# Selection of a crystal from crystals of space group R-3m for a set volume per atom

Among 11 crystals of space group R-3m, a crystal with a volume per atom of 14.4 Å³, to within 0.4 Å³, was sought. Candidates were calculated one after another with TM, using VASP.

Values of the mean atomic mass, already known for every candidate, are given in the table below.

```
candidate,mean atomic mass (u)
CrB3,21
RhIr,148
Ta3C2,113
Sc2AsSe,61
NiPdO2,49
Sc2AsTe,73
BaReF6,55
Sc2AsS,49
Sc2AsO,45
CaReF6,43
Ti3C2,34
```

Earlier results for crystals of space group R-3m showed that those with a higher mean atomic mass mostly had a larger volume per atom, and this guided the choice of candidates.

1. The search began with Ti3C2, which gave a volume per atom of 12.0 Å³.
2. As the value fell short of the target, the next candidate was BaReF6, whose mean atomic mass was higher at 55 u. The result was 14.6 Å³.

This result identified the crystal that had been sought, after two runs.